The following runs, performed with PBEsol in GPAW, seek the biaxial strain in the (001) plane that brings the strain normal to the plane of AgMo (Cmmm) to 1.7 %, with a tolerance of 0.2 %. Calculations are available only at the following settings: -1.6, -0.8, +0.8 and +1.6 %.

Starting at −0.8 %, the value obtained is 0.8 %.

So far the result is too low. It is known that a crystal that is stretched in a plane usually gets thinner across it. The search therefore moves to −1.6 %, which yields 1.6 %. The result is within the tolerance, so no further run is needed. In total, two runs were made.